## Search over uniaxial strain along z for a chosen band gap of ZnS (wurtzite)

Calculations with PBEsol in the unnamed plane-wave code were used to find at which uniaxial strain along z the band gap of ZnS (wurtzite) came to 2.32 eV, within 0.01 eV. The runs were restricted to the following settings: -3, -2.4, -1.8, -1.2, -0.6 and 0 %.

At 0 %, the starting point, the result was 2.15 eV.
The value from the first run was too low, and that run had already used a setting at the limit of the range. This left settings on one side only. The run with -0.6 % gave 2.20 eV.
A straight line through the last two runs reached the target at about -2.04 %. The nearest available setting, -1.8 %, gave 2.29 eV.
A linear estimate from the last two runs gave about -2.20 %, and the calculation was therefore made at -2.4 %, the nearest setting, yielding 2.30 eV.
From the last two runs, a linear estimate placed the target at roughly -3.60 %. The nearest setting available was -3 %, which gave 2.32 eV.
This met the tolerance, and the search stopped after five runs.